For SiC (R3m), the strain along [0001] under uniaxial stress is sought at which the mean nearest-neighbour distance equals 1.8544 Å to within 0.0005 Å. Each run uses Tersoff in LAMMPS. Calculations are available only at -0.75, 0, +0.75 and +1.5 %.

The search begins at -0.75 %, with a result of 1.8441 Å. Given that stretching a crystal usually moves its atoms apart and that the present value is too low, the next run uses +0.75 %. Its result is 1.8545 Å. The target value 1.8544 Å is reached within the tolerance, which ends the search.